# Screening crystals of space group P4/mmm for a target density

The task is to find, among 9 crystals of space group P4/mmm, one whose density is 10.336 g/cm³ to within 0.200 g/cm³. Each candidate is calculated separately with PBEsol in VASP 6.6.1. Each candidate's mean atomic mass is already available, as the table shows.

| candidate | mean atomic mass (u) |
|---|---|
| CoNiSi2Ge2 | 53 |
| Ge3SnTe2S2 | 82 |
| Fe2CoPt5 | 143 |
| BaSrTa2O6 | 68 |
| ZrHfCo4Si4 | 62 |
| CoNi3Si8 | 38 |
| Ca2ZrPbO6 | 47 |
| TiNbAl5Cu | 42 |
| CaTa3Pb2O9 | 76 |

Among crystals of space group P4/mmm, a higher mean atomic mass mostly goes with a higher density, according to earlier results. We use this to choose the next candidate.

The first candidate is TiNbAl5Cu, with a density of 4.591 g/cm³. The result is below the target. We therefore turn to a crystal with a higher mean atomic mass, namely Ge3SnTe2S2 (82 u), and obtain 5.628 g/cm³. This is too low, so the next candidate should have a higher mean atomic mass: Fe2CoPt5, with 143 u. It gives 17.244 g/cm³. Across three runs, no crystal was found that meets the requirement. The reasoning is as follows: the rule and the results gathered so far point to a mean atomic mass between 82 u and 143 u, but none of the candidates still untried has a value in that window. The closest result was obtained for Ge3SnTe2S2, namely 5.628 g/cm³.